**Screening crystals of 5 elements for a target electronic permittivity**

This brief searches 15 crystals of 5 elements for an electronic permittivity of 4.547 within 0.200. Candidates are calculated one by one with PBEsol in the unnamed plane-wave code.

The band gap of each candidate, from earlier calculations, is listed below.

| candidate | band gap (eV) |
|---|---|
| ScZn2Al2InO8 (C2/m) | 2.72 |
| Ca3LiMgB3N6 (R-3m) | 2.05 |
| Mg4SiGeSn2N8 (P1) | 2.04 |
| BaSrZrSnO6 (P4_2/mmc) | 4.36 |
| CsKAgSbCl6 (F-43m) | 1.10 |
| ScAlCu2SeS3 (P1) | 1.51 |
| KNaLi6Pb2O8 (P1) | 1.57 |
| Zn2AlAgSe2S2 (Fmm2) | 1.40 |
| Na2LiTaSe3S (Cm) | 2.71 |
| BaCaScTaO6 (F-43m) | 3.13 |
| Zn2AlAgSeS3 (Cm) | 1.61 |
| LiTaNbAgO6 (R3) | 2.12 |
| Cs2Ag4IBrCl4 (Pm) | 2.08 |
| CaMgGaAgSe4 (I-4) | 1.34 |
| Cs2LiGaHF5 (Cm) | 5.66 |

Earlier results for crystals of 5 elements show that those with a larger band gap mostly have a lower electronic permittivity, which guides the choice.

A first calculation, for Cs2LiGaHF5, gives 2.416.

The last result is too low, so a crystal with a smaller band gap comes next: BaSrZrSnO6, at 4.36 eV. It gives 4.513.

Close enough to 4.547, so this crystal is the one looked for.